For Na (fcc), we look for the volume per atom that brings the pressure to 1.2 GPa, allowing a tolerance of 0.1 GPa. Each run is a BLYP calculation in the unnamed code. The settings open to us are limited to 32.926, 34.423, 35.92, 37.416, 38.913 and 40.407 Å³, so only these can be considered.

We start with 37.416 Å³ and obtain 0.0 GPa. The result is too low. Physics helps with the next choice here: a smaller volume means a higher pressure. Following this, we move to 35.92 Å³, which gives 0.3 GPa.

Fitting a straight line to the last two points, we expect the target at roughly 31.4 Å³. The closest available choice, 32.926 Å³, yields 1.2 GPa. Since this falls within the tolerance, the search ends after three runs.